# Searching crystals that contain arsenic for a target density

Out of 11 crystals that contain arsenic, we look for one with a density of 5.575 g/cm³, within 0.200 g/cm³, and compute the density one candidate at a time with PBE in CP2K 2026.2. Here is the mean atomic mass for all the candidates, known before we begin:

| candidate | structure | mean atomic mass (u) |
|---|---|---|
| Al2InAs3 | Imm2 | 65.59 |
| Al4SbAsP2 | R3m | 45.82 |
| ScAlAs2 | R-3m | 55.45 |
| B5Sb3As8 | Pm | 63.67 |
| Cd2AsCl | P3m1 | 83.80 |
| GaB2Sb2As | Imm2 | 68.30 |
| GaBSbAs | R3m | 69.30 |
| TaMoAs2 | P2_1/m | 106.69 |
| Ga4Sb3As | Cmmm | 89.89 |
| Ta3Nb3As2P4 | Imm2 | 91.28 |
| OsAs2 | Pnnm | 113.36 |

Among crystals that contain arsenic, a higher mean atomic mass mostly goes with a higher density, judging by earlier results. That guides our choice here.

The first candidate is Al2InAs3, which gives 4.279 g/cm³. Too low. We move to a higher mean atomic mass and take GaBSbAs, whose mean atomic mass is 69.30 u. It gives 5.592 g/cm³. That is the one we want, so we stop the search after two runs.